The search varies the share of Sc replaced by Ti until the mean nearest-neighbour distance of ScN (rock salt) matches 2.25 Å within 0.01 Å, using PET-OMat-S in UPET. Runs are possible at 0, 25, 50, 75 and 100 % only.

At 25 %, the first calculation gives 2.22 Å. This is below the target. One run does not show which way to move, so a second run follows at 50 %. It gives 2.18 Å. By a linear estimate from the last two runs, the target lies at about 6 %. At the nearest setting, 0 %, the result is 2.26 Å. This meets the target of 2.25 Å within the tolerance, so no further run follows.